**Selecting from sheets that contain indium by density of states near the Fermi level**

Calculations with PBEsol in GPAW 26.7.0 are used to find which of 11 sheets that contain indium has a density of states near the Fermi level of 0.229 states/eV per atom to within 0.009 states/eV per atom, treating one candidate at a time.

Values of the mean nearest-neighbour distance from earlier calculations are available for all candidates and are collected below.

| candidate | mean nearest-neighbour distance (Å) |
|---|---|
| ScInGeTe4 | 2.82 |
| In2GeTe4 | 2.88 |
| GaInTe2S | 2.72 |
| In2TeSeS | 2.70 |
| InGeBiTe4 | 2.94 |
| InGeSbTe4 | 2.91 |
| InAsTe2S | 2.74 |
| ZnIn2O4 | 2.04 |
| AlInTe2Se | 2.77 |
| In2Te3 | 2.90 |
| InSbSe3 | 2.75 |

Earlier results show a trend for sheets that contain indium: those with a larger mean nearest-neighbour distance mostly have a higher density of states near the Fermi level. Candidates are chosen with this in mind.

For ScInGeTe4, the first candidate, the result is 0.433 states/eV per atom. The result lies above the target. Moving to a smaller mean nearest-neighbour distance, the next candidate is ZnIn2O4 (2.04 Å), which gives 0.164 states/eV per atom. As the value is too low, a candidate with a larger mean nearest-neighbour distance is selected, namely In2TeSeS, with 2.70 Å. Its result is 0.235 states/eV per atom. This crystal is therefore the one sought, and the search ends here.